# Crystals that contain cadmium screened for a target effective electron mass

Among 12 crystals that contain cadmium, one is sought with an effective electron mass of 0.405 mₑ, within 0.010 mₑ. Since each effective electron mass must be calculated with PBEsol in the unnamed plane-wave code, the candidates are taken one by one.

The table below lists the band gap of every candidate, taken from earlier calculations.

```
candidate            band gap (eV)
ZnCd3SeS3 (Ima2)             0.899
Mg2ZnCdSe4 (P3m1)            1.257
Y2CdS4 (spinel)              0.975
Ta2ZnCd3N6 (C2/m)            0.943
Na6CdI8 (Fm-3m)              2.571
Ga2CdSe4 (I-4)               1.366
Zn4Cd8Te4Se3S5 (P1)          0.636
Cd8Te6SeS (Cm)               0.375
Mg3Zn2CdTe6 (P31m)           1.295
Mg4BeCdTe6 (Cm)              2.129
Mg3CdSe4 (P-43m)             1.931
Li4Cd2SiGeO8 (Pm)            2.651
```

The choice is guided by earlier results for crystals that contain cadmium, which show that those with a larger band gap mostly have a larger effective electron mass.

The calculation for Mg3CdSe4, the first candidate, yields 0.161 mₑ.

Too low. We move to a larger band gap and take Na6CdI8, whose band gap is 2.571 eV. The result is 0.411 mₑ.

The result falls within the tolerance, and the search among the crystals stops here after two runs.